Calculations with r2SCAN in VASP 6.6.1 are carried out on 14 crystals of space group C2/m, one at a time, to find one with a band gap of 4.712 eV, within 0.200 eV. Prior to these calculations, all structures were relaxed with PBE.

For all candidates, the mean atomic mass is available in advance. The values are as follows.

```
candidate   mean atomic mass (u)
Hf2In2O7                    63.5
TaAlO4                      45.3
Pd3Bi2Se2                  127.9
YScN2                       40.5
AuSbS2                      95.7
Ga2Ni3Sb2                   79.9
NaLiCO3                     15.0
Pb6Te5O                    158.1
Li2Al3CuO6                  21.2
TiO2                        26.6
Cd2As2O7                    44.2
Si3CO8                      18.7
Al3Ag2                      59.3
ScInO3                      41.6
```

Earlier results for crystals of space group C2/m show that those with a higher mean atomic mass mostly have a smaller band gap. This relation is used to guide the choice of candidates. The first candidate is Hf2In2O7, whose band gap comes out as 3.108 eV. Being below the target, this result points to a crystal with a lower mean atomic mass. TiO2, whose mean atomic mass is 26.6 u, gives 3.126 eV. This is too low, so a crystal with a lower mean atomic mass is chosen next: NaLiCO3, with a mean atomic mass of 15.0 u. It gives 4.815 eV. This crystal is therefore the one sought, and the search ends after three runs.